This search aims to find the biaxial strain in the (001) plane at which Ga2In6Te3Se5 (Pm) attains an in-plane stress of -1.101 GPa, to within 0.200 GPa, using MACE-MPA-0+D3(BJ) calculations in MACE 0.3.16. Only the settings -2, -1, +1 and +2 % were available for the calculations, and any answer must be drawn from them.

We begin at -2 %, which yields -1.550 GPa. The value so far was too low. Because more stretching needs more tensile stress, the next run used -1 %, which gave -0.745 GPa. No setting reached the target. The neighbouring settings -2 % and -1 % bracket -1.101 GPa, but neither result falls within the tolerance. The closer of the two is -1 %, at -0.745 GPa, and a straight line between the two results reaches the target at about -1.4 %.